Calculations with PBEsol in ABINIT 10.8.3 were used to find the pressure that brings the volume per atom of AlGaBN3 (P3m1) to 9.09 Å³ within 0.02 Å³. Calculations are available only at 0, 2.5, 5, 7.5 and 10 GPa.

A first run was made at 0 GPa. It gives 9.30 Å³.

The result is too high. The side of the next step is fixed by the fact that pressure lowers the volume per atom, and the run at 5 GPa gave 9.10 Å³.

The result agrees with the target of 9.09 Å³ within the tolerance, so no further runs were made.